### The pressure at which ScNbO4 (P-4m2) reaches a given lattice parameter a

We seek the pressure at which ScNbO4 (P-4m2) has a lattice parameter a of 3.496 Å, to within 0.003 Å, and determine it with MACE-MPA-0+D3(BJ) calculations in MACE. Calculations are available only at the following settings: 0, 3, 6 and 12 GPa.

At 0 GPa, the starting point, the result is 3.512 Å.
It helps here to recall that pressure usually shortens the lattice parameters. The value obtained so far is too high, so the next run uses 3 GPa, on the side this indicates, and yields 3.496 Å.
So 3 GPa is the setting we sought: it gives 3.496 Å, close enough to 3.496 Å.